The task is to find the pressure giving CoSi2 (fluorite) a lattice parameter a of 5.262 Å, to within 0.005 Å. Runs are done with PBEsol in VASP. Runs are possible only at 0, 3, 6 and 12 GPa.

The first run, at 0 GPa, gives 5.313 Å.
So far the result is too high, and pressure usually shortens the lattice parameters. The search therefore moves to 6 GPa, giving 5.262 Å.
The target, 5.262 Å, is met within tolerance. Search complete.